This search looks for the strain along the line at right angles to a shortest lattice vector under uniaxial stress giving BiSb3Te4Se2 (single layer) a band gap of 0.626 eV, with a tolerance of 0.006 eV. Each run is a PBEsol calculation in VASP. For reference, the available settings are -0.8, 0, +0.8 and +1.6 %, and no others.

We begin at +0.8 %, which gives 0.576 eV. That is too low, and one run does not show which way to go, so a second run is made at -0.8 %. It gives 0.642 eV. The target lies between the results at -0.8 % and +0.8 %, so the next run is at 0 %, between the two. It gives 0.625 eV. That is near enough to 0.626 eV. Search finished after three runs. If one interpolates between the runs, the setting for exactly 0.626 eV comes out near -0.047 %.